The question is which of 15 crystals of four elements has a band gap of 1.076 eV, within 0.200 eV. The band gap is calculated with GLLB-SC in GPAW, one candidate at a time. The structures used here come from an earlier relaxation with PBEsol. Below is the mean atomic mass of each candidate, known before the search.

```json
[
  {"candidate": "Li8SiGeO8 (Amm2)", "mean atomic mass (u)": 16},
  {"candidate": "ScAlGa2N4 (P-42m)", "mean atomic mass (u)": 33},
  {"candidate": "YScGaN3 (Cm)", "mean atomic mass (u)": 41},
  {"candidate": "TaPb2BiO6 (C2/m)", "mean atomic mass (u)": 90},
  {"candidate": "Pb6Te3Se2S (P3m1)", "mean atomic mass (u)": 151},
  {"candidate": "ZnAl4SnO8 (C2/m)", "mean atomic mass (u)": 30},
  {"candidate": "AlGaAsP (P3m1)", "mean atomic mass (u)": 51},
  {"candidate": "Zn5HgTe5S (Cm)", "mean atomic mass (u)": 100},
  {"candidate": "YScTa2O8 (P2)", "mean atomic mass (u)": 52},
  {"candidate": "Zn4Be2Te3Se3 (Cm)", "mean atomic mass (u)": 75},
  {"candidate": "Hf2Sn2SeS7 (P1)", "mean atomic mass (u)": 75},
  {"candidate": "Li2CdSiO4 (C2/m)", "mean atomic mass (u)": 27},
  {"candidate": "MgZn2Be2O5 (Cm)", "mean atomic mass (u)": 25},
  {"candidate": "CsTlP2S6 (Imm2)", "mean atomic mass (u)": 59},
  {"candidate": "NaScHf2O6 (Pmm2)", "mean atomic mass (u)": 52}
]
```

Among crystals of four elements, a higher mean atomic mass usually goes with a smaller band gap. The search uses this to pick the next candidate. Candidate one is YScGaN3. Its calculated band gap is 2.404 eV. This lies above the target. Next is CsTlP2S6, whose mean atomic mass is higher, at 59 u. Its result is 3.329 eV. The result for CsTlP2S6 moved away from the target, against the rule of thumb. So the mean atomic mass is not all that counts. The search goes on. Since the value is too high, Zn5HgTe5S is chosen for its higher mean atomic mass of 100 u. Its result is 1.111 eV. This crystal reaches 1.076 eV within the tolerance. The search stops here.